To locate the biaxial strain in the plane normal to [001] that brings the energy above the undeformed crystal of Rh (fcc) to 15 meV/atom (tolerance 2 meV/atom), we carried out a series of r2SCAN calculations with the unnamed code. Calculations are available only at the following settings: +0.5, +1, +1.5, +2, +2.5 and +3 %.

The search started at +1.5 % with a result of 8 meV/atom. It is known that the energy rises as the crystal is deformed further. As the value so far was too low, the search moved to +3 %, where the result was 32 meV/atom. Since the target falls between the values obtained at +1.5 % and +3 %, we chose +2.5 %, which lies between them. This yields 23 meV/atom. The results at +1.5 % and +2.5 % bracket the target. A run at the intermediate setting +2 % gives 15 meV/atom. With the target of 15 meV/atom reproduced within the tolerance, the search is complete.